Control of the mean nearest-neighbour distance of Fe6Co (C2/m) by strain along [001] under uniaxial stress

This search seeks the strain along [001] under uniaxial stress at which the mean nearest-neighbour distance of Fe6Co (C2/m) equals 2.436 Å within 0.003 Å, computed with PET-OMat-S in UPET 0.3.1. Calculations are available only at -1.5, -1, -0.5 and 0 %.

Starting at 0 % gives 2.455 Å.

The current value is too high, and stretching a crystal usually moves its atoms apart. The search therefore moves to -0.5 %, with 2.453 Å.

Continuing beyond the last setting to -1 % gives 2.441 Å.

The last step did not go far enough. The next run, at -1.5 %, gives 2.428 Å.

Settings -1.5 % and -1 % are neighbours whose results enclose the target of 2.436 Å. Neither is within tolerance, so no setting qualifies. The closest result, 2.441 Å, comes from -1 %. A linear estimate places the target at about -1.19 %.